## Screening crystals that contain germanium for a wanted minimum direct gap

Target: a minimum direct gap of 2.8 eV, within 0.2 eV, for one of 14 crystals that contain germanium. Calculations are done one at a time with PBE0@PBE in GPAW 26.7.0. Before these calculations, all structures had been relaxed using r2SCAN. Known mean atomic masses of the candidates:

```
candidate   structure  mean atomic mass (u)
ZnGeP2          I-42d                 49.99
Ge2SnO6          C222                 40.00
ZnCdSiGeO6         R3                 37.45
Si3GeSeN4O         P1                 30.79
GeSn3O8          Pmmm                 46.40
Si2GeO6          C222                 24.98
MgCdGeSnO6         R3                 42.40
Si3Ge5Sn2        Imm2                 68.48
Si2GeSnS8          P3                 42.00
Si11Ge           Pmm2                 31.80
BaSrZrGeO6      F-43m                 48.48
Li2GeS3        Cmc2_1                 30.45
Si2GeCO8           C2                 22.40
Os2Ge3          P-4c2                119.67
```

Choice of candidate uses a trend from earlier results: among crystals that contain germanium, those with a higher mean atomic mass mostly have a smaller minimum direct gap.

For ZnCdSiGeO6, taken first, the minimum direct gap is 5.2 eV. To bring the value down, Si3Ge5Sn2 is chosen (mean atomic mass 68.48 u, higher). Result: 1.5 eV. The last two results, joined by a straight line, point to a mean atomic mass of about 57.58 u. Taking ZnGeP2, at 49.99 u, gives 2.7 eV. ZnGeP2 meets the target with 2.7 eV, after three runs.